The aim of this part of the work was to locate the pressure for which the mean nearest-neighbour distance of Hf4Ti4CN7 (Amm2) equals 2.139 Å within a tolerance of 0.002 Å. The calculations were carried out with PET-MAD-S 1.6 in UPET. Since runs are possible only at 0, 5, 10 and 20 GPa, the answer is restricted to these values.

We began at 0 GPa, where the calculation yields 2.164 Å.

It is known that pressure usually brings the atoms closer together. As the current result was too high, this pointed to 10 GPa as the next setting, and the run there gave 2.139 Å.

The result is thus within the tolerance, and the search concluded after two runs in total.